### Which biaxial strain in the (0001) plane gives MgZnO2 (R3m) the mean nearest-neighbour distance I wanted

To find the biaxial strain in the (0001) plane that brings the mean nearest-neighbour distance of MgZnO2 (R3m) to 1.9644 Å (within 0.0020 Å), I ran a series of rigid-ion Morse calculations in LAMMPS. For this I'm restricted to runs at -4.5, -3, -1.5 and 0 %.

My first run was at -1.5 %, which gives 1.9589 Å.
The current value is too low. I went to 0 % because stretching a crystal usually moves its atoms apart, and that run returned 1.9681 Å.
I ended up bracketing 1.9644 Å between -1.5 % and 0 %. These are adjacent settings and neither gets within the tolerance. Of the two, 0 % comes closest at 1.9681 Å, and linear interpolation puts the target at about -0.6 %.